WMoTe4 (sheet): finding the share of Te replaced by As that gives a chosen work function

Which share of Te replaced by As brings the work function of WMoTe4 (sheet) to 4.460 eV, within 0.005 eV? Calculations with PBEsol, carried out in GPAW 26.7.0, settle this. The settings open to calculation are 0, 4.17, 6.25 and 12.5 %.

At 12.5 %, the calculation yields 4.363 eV. With the first run at the edge of the range and its value too low, one side of the range is closed. The next run is at 4.17 %. Its value is 4.418 eV.

The last step went the right way but not far enough. The next run, further on at 0 %, gives 4.460 eV. This meets the target of 4.460 eV within the tolerance. The search stops after three runs.